Goal: among 9 films that contain gold, a crystal with an electron affinity of 3.806 eV (within 0.100 eV). Each candidate was run singly with PBEsol in Quantum ESPRESSO 7.5. The table below records the band gap of the candidates, taken from earlier calculations.

<table>
<tr><th>candidate</th><th>crystal structure</th><th>film</th><th>band gap (eV)</th></tr>
<tr><td>InAuSe2(11-20)</td><td>R3m</td><td>6.5 Å</td><td>0.377</td></tr>
<tr><td>AuBiO3(010)</td><td>Ama2</td><td>19.8 Å</td><td>0.705</td></tr>
<tr><td>RbAuS(100)</td><td>Cmcm</td><td>6.6 Å</td><td>1.986</td></tr>
<tr><td>RbAuO(110)</td><td>I4/mmm</td><td>7.0 Å</td><td>1.507</td></tr>
<tr><td>Cu3AuO2(0001)</td><td>R-3m</td><td>5.8 Å</td><td>0.449</td></tr>
<tr><td>GaAuO3(010)</td><td>Cc</td><td>12.5 Å</td><td>1.362</td></tr>
<tr><td>ScAuO2(10-10)</td><td>P6_3/mmc</td><td>13.9 Å</td><td>1.874</td></tr>
<tr><td>LiAuTe4(010)</td><td>P2/c</td><td>13.1 Å</td><td>0.482</td></tr>
<tr><td>AgAuSe2(010)</td><td>–</td><td>8 Å, Ag at the surface</td><td>0.180</td></tr>
</table>

Earlier results for films that contain gold showed that those with a larger band gap mostly had a smaller electron affinity. This guided the choice of candidates.

First candidate: AgAuSe2(010). Its electron affinity came out as 4.356 eV. The last result was above the target. Next was LiAuTe4(010), chosen for its larger band gap of 0.482 eV, and it gave 3.737 eV. That matched the target of 3.806 eV within the tolerance, and the search among crystals stopped here.